Among 12 crystals of space group Cmmm, I looked for one with a formation energy of -2.650 eV/atom to within 0.100 eV/atom. The calculations were done with r2SCAN in GPAW, one candidate at a time. Earlier calculations give the volume per atom for every candidate, as follows:

| candidate | volume per atom (Å³) |
|---|---|
| TiTa3C4 | 10.9 |
| NbAl6Mo | 15.3 |
| Ti3TaW4 | 16.4 |
| GePbO4 | 11.6 |
| HfTaNb2C4 | 11.5 |
| CaZnO2 | 15.1 |
| Rb2PbPBr | 38.9 |
| La2ScTaO7 | 14.3 |
| Mg3ZnO4 | 9.4 |
| SnSiO4 | 9.9 |
| CaCuPt4 | 17.5 |
| AlMo | 15.2 |

Among crystals of space group Cmmm, a larger volume per atom has mostly gone with a higher formation energy in earlier results. That helped decide which candidate to try.

Starting with CaCuPt4, the result was -0.534 eV/atom.

The result lies above the target. The next candidate was Mg3ZnO4, with a smaller volume per atom of 9.4 Å³, and it gave -2.605 eV/atom.

That matches the target of -2.650 eV/atom within the tolerance, so this is the crystal I was looking for. It took two runs to find it.